Let us find the pressure at which BaSnO3 (cubic perovskite) reaches a band gap of 3.96 eV, to within 0.09 eV. We try settings one at a time, calculating each with ABINIT 10.8.3 at the G0W0@PBE level. The structures used here were relaxed beforehand with PBEsol. Keep in mind that results can be obtained for 0, 5, 10 and 20 GPa only, so those are the settings we can check.

Run one is at 0 GPa and yields 2.15 eV. We began at one end of the range and got a value below the target. The search can only continue in one direction now. Trying 5 GPa gives 2.69 eV. A linear estimate from the last two runs puts the target at roughly 16.8 GPa. The nearest setting we can use is 20 GPa, which gives 3.90 eV. We are within the tolerance now, and the search stops.